### Finding the pressure for a target volume per atom in Nb2WS6 (P-6m2)

At which pressure does the volume per atom of Nb2WS6 (P-6m2) come to 18.75 Å³? The answer is found by calculations with rev-vdW-DF2 in VASP. A deviation of up to 0.04 Å³ is accepted. Runs are possible only at the following settings: 0, 0.5, 1, 1.5 and 2 GPa.

The starting setting is 0 GPa. The calculated value there is 19.18 Å³.

The value so far is too high. Since pressure lowers the volume per atom, the next setting is taken from the side this points to. That setting is 1 GPa. It gives 18.76 Å³. The result is close enough to the target. The search finishes after two runs.